**Dependence of the density of MnB2 (P6/mmm) on share of Mn replaced by Ti**

This section determines, by PBE calculations in VASP, the share of Mn replaced by Ti that brings the density of MnB2 (P6/mmm) to 4.7 g/cm³ within 0.1 g/cm³. Only the settings 0, 33.3, 66.7 and 100 % can be computed.

A first calculation at 33.3 % returns 5.2 g/cm³. Too high. With one point the direction is undetermined, so the next run is at 66.7 %: 4.8 g/cm³. The deviation from 4.7 g/cm³ is within the tolerance. The search is complete after two runs.